The lattice parameter a of BN (wurtzite) should come to 2.89 Å, within 0.03 Å. Calculations in VASP with PBEsol show at which share of N replaced by P this happens. Runs are possible only at 0, 12.5, 50, 87.5 and 100 %.

A run at 12.5 % opens the search with 2.64 Å. The value lies below the target, and a single point gives no direction. We therefore try 0 % and get 2.54 Å. The last two runs, joined by a straight line, point to about 44 %. The next run, at 50 %, the nearest available setting, gives 2.88 Å. With this result inside the tolerance, the search ends. It takes three runs in all.